**A screen of crystals that contain oxygen by band gap**

Out of 11 crystals that contain oxygen, which one has a band gap of 4.6 eV (within 0.2 eV)? To find out, we calculated the band gap for the candidates one after the other, using optB88-vdW in SIESTA. The table below lists the formation energy of each candidate, taken from earlier calculations.

```
candidate                 formation energy (eV/atom)
BaSrZn2S2O2 (Amm2)                           -2.1104
ZnGe2SnO5 (P3m1)                             -1.2969
HfO2 (P4_2/nmc)                              -3.8523
KScZr2O6 (P4/mmm)                            -3.3272
KLaHf2O6 (Pmm2)                              -3.7384
KNbO3 (cubic perovskite)                     -2.8809
ScTi2AgO6 (I-42m)                            -2.9599
SrCuO2 (P4/mmm)                              -2.0579
AuO2 (R-3m)                                   0.1282
ZrTiSiSnO8 (P-1)                             -2.8136
La3ScO6 (R3)                                 -3.7561
```

Earlier results for crystals that contain oxygen show that those with a higher formation energy mostly have a smaller band gap. We used this to guide which candidate to try.

The first candidate is KLaHf2O6, and its band gap comes out as 3.5 eV. That falls short of the target. Moving to a lower formation energy, we tried HfO2 at -3.8523 eV/atom, which gives 4.6 eV. So this is the crystal we were looking for.